The task is to find, among 8 crystals of space group R3m that contain sulfur, one with a minimum direct gap of 0.722 eV, to within 0.060 eV. Each candidate is calculated separately with r2SCAN in VASP. All structures were first relaxed with PBE. Only then were the listed properties calculated, with a different method.

Before the search begins, the mean atomic mass is already available for every candidate, as shown below.

\begin{tabular}{lr}
\hline
candidate & mean atomic mass (u) \\
\hline
MgPbS2 & 74 \\
Cd3Hg2SeS4 & 95 \\
ZnPbS2 & 84 \\
CdPbS2 & 96 \\
Sn4PbTe4S & 122 \\
Zn4SnS5 & 54 \\
Zn5SeS4 & 53 \\
ZnS & 49 \\
\hline
\end{tabular}

To choose among the candidates, we use what earlier results for crystals of space group R3m that contain sulfur show: a higher mean atomic mass mostly comes with a smaller minimum direct gap.

For Zn4SnS5, the first candidate, the calculated minimum direct gap is 1.918 eV.

That is too high, so the next candidate has a higher mean atomic mass: CdPbS2, with 96 u. It gives 1.710 eV.

Because this is too high, we try Sn4PbTe4S, which has a higher mean atomic mass (122 u), and obtain 0.380 eV.

The search stops here without a result. Applied to the results so far, the rule used in this search narrows the mean atomic mass of the wanted crystal to the interval from 96 u to 122 u. No untried candidate lies in that interval. The closest computed value is 0.380 eV, which is that of Sn4PbTe4S.